The target is an in-plane stress of 3.4 GPa for V3Mn3Sn2 (Amm2), with a tolerance of 0.4 GPa. We vary the biaxial strain in the (001) plane and compute each setting with PBEsol in VASP. We restrict the calculations to the settings -1.6, -0.8, +0.8 and +1.6 %, since the setup admits no others.

At -1.6 %, the first calculation yields -3.8 GPa.

The current value is too low. Since more stretching needs more tensile stress, the search moves to -0.8 %, which gives -1.8 GPa.

Drawing a straight line through the last two results, we expect the target at about +1.28 %. The run at +1.6 %, the nearest setting, yields 3.4 GPa.

This lies within the tolerance, and the search ends after three runs.

The table that follows gives the complete list of runs, ordered as we perform them.

| strain (%) | in-plane stress (GPa) |
|---|---|
| -1.6 | -3.8 |
| -0.8 | -1.8 |
| 1.6 | 3.4 |